# On the pressure required for a target mean nearest-neighbour distance in TiAu (CsCl type)

The aim is to find the pressure that brings the mean nearest-neighbour distance of TiAu (CsCl type) to 2.807 Å within 0.002 Å, using MS0 calculations performed in VASP. The available runs are restricted to the settings 0, 2.5, 5 and 7.5 GPa.

The search starts at 7.5 GPa, where the result is 2.767 Å. It is known that pressure usually brings the atoms closer together. With the present value too low, the appropriate next setting is 2.5 GPa, and it gives 2.793 Å. The last two results, joined by a straight line, reach the target at roughly -0.2 GPa. At 0 GPa, the nearest available setting, the result is 2.808 Å. With this result the target of 2.807 Å is met within the tolerance, and the search ends.